For TiCl2F2 (Cmmm), the biaxial strain in the (010) plane is varied until the mean nearest-neighbour distance comes within 0.001 Å of 2.051 Å. All runs use r2SCAN+D3(BJ) in GPAW 26.7.0. Only -1, -0.5, 0, +0.5 and +1 % can be used as settings.

First run: 2.056 Å at 0 %. So far the result is too high. Since stretching a crystal usually moves its atoms apart, the search moves to -0.5 %. The value there is 2.051 Å. The result meets the target within the tolerance. No further runs are needed.